The task is to find the pressure at which WMoO6 (P4mm) has a density of 5.570 g/cm³. A deviation of 0.010 g/cm³ is allowed. Each run uses MACE-MPA-0 in MACE. Only a fixed set of settings is available. These are 0, 1.5, 3, 4.5 and 6 GPa.

We begin with 0 GPa. This gives 5.351 g/cm³. The last result was too low. The next step follows from the fact that pressure raises the density. We therefore try 1.5 GPa. The run gives 5.417 g/cm³.

Draw a straight line through the last two results. It meets the target near 5.0 GPa. The closest setting we can use is 4.5 GPa, which gives 5.528 g/cm³. A linear estimate from the last two runs points to about 5.6 GPa. We take the nearest setting, 6 GPa. The result is 5.576 g/cm³. The value lies within the tolerance. We stop after four runs.

The following table summarizes each run from the steps above. Rows appear in the order of the calculations.

```
pressure (GPa)	density (g/cm³)
0	5.351
1.5	5.417
4.5	5.528
6	5.576
```